The question was which of 11 crystals of three elements reaches an effective hole mass of 0.388 mₑ within 0.070 mₑ, and we answered it by calculating one candidate at a time with LDA in VASP. All structures were relaxed with PBEsol before these calculations.

For each candidate the band gap is already known from earlier calculations:

```
candidate  structure  band gap (eV)
LiNbO3          R-3c           2.51
Ba2Hf7S16        R-3           1.38
InAlSb2         P3m1           0.32
ScAgS2           R3m           0.93
ZrGeO4        P2_1/c           2.53
Cu5AuI6         P3m1           0.71
Y4SO5       P2_12_12           2.89
LuTaO4         P-4m2           2.36
TaNbO5        Pmn2_1           2.02
ZrSiC2           R3m           0.92
ZrHf3Se8       I-42m           0.51
```

Among crystals of three elements, a larger band gap has mostly gone with a larger effective hole mass in earlier results, and this guides which candidate to try. For ZrSiC2, the first candidate, the effective hole mass is 0.737 mₑ. This is too high, so we turned to a crystal with a smaller band gap: InAlSb2, whose band gap is 0.32 eV, gives 0.068 mₑ. The result is under the target, so the next choice was Cu5AuI6, with its larger band gap of 0.71 eV. It gives 0.400 mₑ. This lies within the tolerance around the target of 0.388 mₑ, so this crystal is the one sought, found after three runs.